Target: a bulk modulus of 23 GPa within 1 GPa, among 10 crystals of space group C2/m. Each candidate was calculated individually with PBE+D3(BJ) using GPAW 26.7.0.

For each candidate, the mean nearest-neighbour distance is available from earlier calculations and is given in the following table.

```
candidate  mean nearest-neighbour distance (Å)
NbBiBr8                                  2.604
GeSeS                                    2.455
CaCdCl4                                  2.670
BiBr3                                    2.885
InS                                      2.549
LiBiCl4                                  2.625
CaCdBr4                                  2.821
MgCdCl4                                  2.538
AlAgCl4                                  2.393
ZnCdCl4                                  2.507
```

For crystals of space group C2/m, earlier results indicate that the bulk modulus tends to be lower when the mean nearest-neighbour distance is larger. This was used to select the next candidate.

Starting with GeSeS, the bulk modulus comes out as 39 GPa. The value lies above the target. CaCdCl4, whose mean nearest-neighbour distance is larger at 2.670 Å, was calculated next and gives 20 GPa. The linear estimate from the last two results is a mean nearest-neighbour distance of about 2.636 Å. The closest remaining candidate is LiBiCl4, with 2.625 Å, and it yields 17 GPa. LiBiCl4 moved the result away from the target. The mean nearest-neighbour distance thus does not fully govern the outcome, and the search was continued. To raise the result, a candidate with a smaller mean nearest-neighbour distance was selected: MgCdCl4, with 2.538 Å. It gives 23 GPa. This crystal is the one sought, and the search ends after four runs.